This search covers 8 crystals of space group Pmm2 that contain arsenic. The goal is a band gap of 0.7 eV within 0.1 eV, and candidates are calculated one after another using HSE06 in PySCF 2.15.1. Keep in mind that the geometries come from an earlier relaxation with PBE. The table below gives the known mean atomic mass of each candidate.

<table>
<tr><th>candidate</th><th>mean atomic mass (u)</th></tr>
<tr><td>Al2In2Sb3As</td><td>90.48</td></tr>
<tr><td>Al3BSb2As2</td><td>60.64</td></tr>
<tr><td>Al3BAs2P2</td><td>37.94</td></tr>
<tr><td>GaInAsP</td><td>72.61</td></tr>
<tr><td>BaPbAsI</td><td>136.59</td></tr>
<tr><td>Al4As3P</td><td>45.46</td></tr>
<tr><td>Al2In2As3P</td><td>67.42</td></tr>
<tr><td>AlInAsP</td><td>61.92</td></tr>
</table>

We rely on a trend seen earlier for crystals of space group Pmm2 that contain arsenic: where the mean atomic mass is higher, the band gap is mostly smaller. This helps decide which candidate comes next. First up is Al2In2As3P, with a calculated band gap of 1.4 eV. To bring the value down toward the target, we try a higher mean atomic mass. Al2In2Sb3As, at 90.48 u, gives 0.7 eV. This crystal meets the target of 0.7 eV within the tolerance, so it is the one we were looking for, found after two runs.